Finding a match for a specified transverse speed of sound among crystals of space group P-6m2

To find a crystal among 13 crystals of space group P-6m2 whose transverse speed of sound equals 1.854 km/s within 0.100 km/s, we calculated the transverse speed of sound candidate by candidate using PET-OMAD-S in UPET 0.3.1.

Values of the volume per atom for all candidates are available from earlier calculations and are listed below.

| candidate | volume per atom (Å³) |
|---|---|
| TiRuWC | 12.4 |
| Ta6AlGeC4 | 13.0 |
| Cs2GeCS | 25.5 |
| Al3Ni | 14.2 |
| HfAlWC | 14.4 |
| ZrMoC2 | 11.2 |
| TaVC2 | 9.8 |
| Sc3AlN4 | 12.4 |
| Ti6ZnSn | 16.6 |
| LiMg7 | 21.9 |
| WMo2C3 | 10.2 |
| In2Ag3Au3 | 17.8 |
| Hf2Be2AlSb | 16.1 |

The choice of candidates was guided by earlier results for crystals of space group P-6m2, in which a larger volume per atom mostly goes together with a lower transverse speed of sound. We began with ZrMoC2, for which the calculation yields 4.384 km/s. This is above the target, so we turned to a crystal with a larger volume per atom, namely LiMg7 (21.9 Å³), which gives 3.393 km/s. The value exceeds the target, and we therefore selected Cs2GeCS, whose volume per atom of 25.5 Å³ is larger. Its calculation gives 1.863 km/s. The crystal thus meets the target of 1.854 km/s within the tolerance and is the one the search was aimed at.